**Identification of a crystal with the required band gap among crystals that contain bismuth**

From 12 crystals that contain bismuth, a crystal with a band gap of 2.588 eV, within 0.080 eV, is to be found. Candidates are calculated singly with LDA in VASP. Relaxation of the crystal structures had been carried out with HSE06 in advance. For each candidate, the known mean atomic mass is given in the following table.

| candidate | structure | mean atomic mass (u) |
|---|---|---|
| Bi2SO2 | Pnnm | 96.40 |
| YBi3Se2O4 | Amm2 | 93.78 |
| TaVBi2O8 | I-4m2 | 64.82 |
| Y3BiSe2O4 | Amm2 | 69.76 |
| NbBiO4 | I4_1/a | 60.98 |
| TaVBi2O8 | P2/c | 64.82 |
| SrBi2O6 | P-31m | 66.84 |
| YBiSeO2 | Cmcm | 81.77 |
| BiVO4 | I4_1/amd | 53.99 |
| GaBiTeO6 | P312 | 55.81 |
| Bi2SeO2 | I4/mmm | 105.79 |
| TaBiO4 | I4_1/amd | 75.65 |

The choice is guided by a trend seen in earlier results for crystals that contain bismuth: as the mean atomic mass rises, the band gap mostly falls.

A band gap of 1.339 eV is obtained for YBiSeO2, the first candidate. The result is too low. GaBiTeO6, whose mean atomic mass is lower at 55.81 u, follows and gives 2.357 eV. This is too low, so a crystal with a lower mean atomic mass is taken next: BiVO4, with 53.99 u. It gives 2.587 eV. This matches 2.588 eV within the tolerance, so the search is concluded with this crystal.